Search over pressure for a wanted lattice parameter a of Cu2O (Pn-3m)

The lattice parameter a of Cu2O (Pn-3m) is to reach 4.1884 Å within 0.0070 Å. The pressure needed is found by calculations with PBEsol in VASP 6.6.1. Of all settings, only 0, 4, 8, 12 and 16 GPa can be used for runs.

At 0 GPa the value is 4.2321 Å. It is known that pressure usually shortens the lattice parameters. With the value too high, this favours 4 GPa, which gives 4.1919 Å. That matches 4.1884 Å within tolerance, and the search stops here, after two runs.